At what pressure does the volume per atom of Sc2AlGaO6 (Cm) reach 11.010 Å³, to within 0.030 Å³? We answer this with calculations using PBE in SIESTA 5.4.2. We can carry out runs at 0, 2.5, 5 and 7.5 GPa and at no other settings.

At 0 GPa, the starting point, the result is 11.444 Å³. So far the value is too high. Physics gives a clear hint here: pressure lowers the volume per atom. Following that hint, we move to 5 GPa and obtain 10.994 Å³. That is close enough to the target of 11.010 Å³, so we stop. Interpolation between the runs places exactly 11.010 Å³ at about 4.82 GPa.